The question addressed here is which of 10 films with (10-10) faces that contain tin reaches a surface energy of 0.43 J/m², allowing a deviation of 0.04 J/m². Candidates were calculated singly with MACE-MPA-0 in MACE.

Earlier calculations provide the mean nearest-neighbour distance for every candidate, as given in the following table.

```
candidate           crystal structure    film  mean nearest-neighbour distance (Å)
SiSnC2(10-10)                  P6_3mc  14.5 Å                               1.9526
CuAu5Sn6(10-10)                 P-3m1   3.8 Å                               2.7561
AuSn(10-10)                 NiAs type  15.3 Å                               2.8405
PbSnS2(10-10)                    R-3m   4.8 Å                               2.6365
Sn3Se2S(10-10)                  P-3m1  10.8 Å                               2.7926
CuPd3Sn4(10-10)                 P-3m1   7.1 Å                               2.6728
Ni6Cu2AuSn3(10-10)              P-3m1   7.3 Å                               2.5154
CoSn(10-10)                    P6/mmm  10.7 Å                               2.5489
CuSn(10-10)                 NiAs type  14.3 Å                               2.6176
Cu3AuSn4(10-10)                 P-3m1  11.0 Å                               2.6339
```

Earlier results for films with (10-10) faces that contain tin show that those with a larger mean nearest-neighbour distance mostly have a lower surface energy. This tendency guides the choice of the next candidate. The value obtained for Cu3AuSn4(10-10), the starting candidate, is 0.58 J/m². As the result exceeds the target, the search moves to a larger mean nearest-neighbour distance. The next candidate, CuAu5Sn6(10-10) (2.7561 Å), yields 0.42 J/m². This crystal meets the target within the tolerance and is the one sought.